Screening crystals of space group I4/mmm for a target density

This search looks for a crystal with a density of 5.5 g/cm³, within 0.2 g/cm³, among 11 crystals of space group I4/mmm. Each candidate is calculated separately with vdW-DF-cx as implemented in SIESTA 5.4.2.

The mean atomic mass of each candidate is already known and is listed below.

| candidate | mean atomic mass (u) |
|---|---|
| Pb3SeO2 | 122 |
| K2MgF4 | 25 |
| BiI2 | 154 |
| Mg3Cd2O5 | 38 |
| Zn2Au | 109 |
| Li3SbO4 | 26 |
| MgAg6 | 96 |
| Ca4Bi2O | 85 |
| Li4AgI5 | 77 |
| LaI2 | 131 |
| PdAs2 | 85 |

Earlier results for crystals of space group I4/mmm show that those with a higher mean atomic mass mostly have a higher density. This guides the choice of candidates.

Pb3SeO2 is calculated first. Its density is 9.1 g/cm³. This is above the target, so a crystal with a lower mean atomic mass is taken next: Li4AgI5, with a mean atomic mass of 77 u. It gives 4.8 g/cm³. Since the value falls short of the target, the search moves to a higher mean atomic mass and takes Ca4Bi2O (85 u). Its result is 5.4 g/cm³. This lies within the tolerance, which identifies this crystal as the one sought.